This section determines the strain along the line at right angles to a shortest lattice vector under uniaxial stress at which C (single layer) attains a work function of 4.34 eV, with a tolerance of 0.01 eV. All runs use PBEsol in VASP. The available runs are limited to -2, -1, 0, +1 and +2 %.

The search starts at 0 %, where the value is 4.31 eV.

The result lies below the target. A single run cannot reveal the trend, so the next run is at +1 %. The value there is 4.34 eV. This value is close enough to the target of 4.34 eV. No further run is needed.